We want the pressure at which ZrO2 (P4_2/nmc) has a static permittivity of 69.9. A deviation of up to 2.0 is acceptable. The calculations use PBE in Quantum ESPRESSO 7.5. Runs are available only at 0, 2, 4 and 6 GPa.

The first run, at 0 GPa, gives 89.4.

The search starts at the edge of the range of settings. That first value is already too high. So every remaining candidate lies on one side. Next comes 4 GPa. The result is 58.5.

Fitting a straight line to the last two runs gives about 2.5 GPa. So the next run is at 2 GPa. It gives 70.3.

The result is close enough to 69.9. The search is complete after three runs.